The search covers 11 crystals of four elements. The goal is an effective hole mass of 1.9 mₑ within 0.1 mₑ, calculated for each candidate in turn with LAK in VASP 6.6.1. The crystal structures were relaxed with PBE before these calculations.

The following table shows, for each candidate, the band gap that earlier calculations report.

```json
[
  {"candidate": "InCu2BiO4 (P2/m)", "band gap (eV)": 1.71},
  {"candidate": "Ca3Ti2SnO9 (Amm2)", "band gap (eV)": 3.01},
  {"candidate": "LiYTeSe (P3m1)", "band gap (eV)": 1.54},
  {"candidate": "Be2CdHgSe4 (P3m1)", "band gap (eV)": 1.28},
  {"candidate": "LuScTa2O8 (Imm2)", "band gap (eV)": 3.80},
  {"candidate": "Y2Sc4AlN7 (R3m)", "band gap (eV)": 0.66},
  {"candidate": "InAgPCl (P3m1)", "band gap (eV)": 1.52},
  {"candidate": "Y4AlGa3N8 (Pm)", "band gap (eV)": 1.55},
  {"candidate": "Ba3SrNb2O9 (P6_3/mmc)", "band gap (eV)": 3.95},
  {"candidate": "Na2TaNbS6 (R3)", "band gap (eV)": 1.29},
  {"candidate": "Li12I2BrCl9 (C2/m)", "band gap (eV)": 4.77}
]
```

Among crystals of four elements, those with a larger band gap mostly have a larger effective hole mass in earlier results, and this guides our choice.

For InAgPCl, the first candidate, you obtain 0.3 mₑ. Too low, so you choose Ba3SrNb2O9, whose band gap is larger at 3.95 eV. The calculation gives 2.5 mₑ. The last two points suggest, on a straight line, a band gap of roughly 3.29 eV. Among the remaining crystals Ca3Ti2SnO9 is closest, at 3.01 eV. Its result is 2.7 mₑ. The rule of thumb fails for Ca3Ti2SnO9, whose result lies further from the target. Other factors besides the band gap matter, and the search continues. Since the value exceeds the target, Y4AlGa3N8 comes next, with a smaller band gap of 1.55 eV. It gives 1.9 mₑ. The value is close enough to 1.9 mₑ, so this crystal is the answer.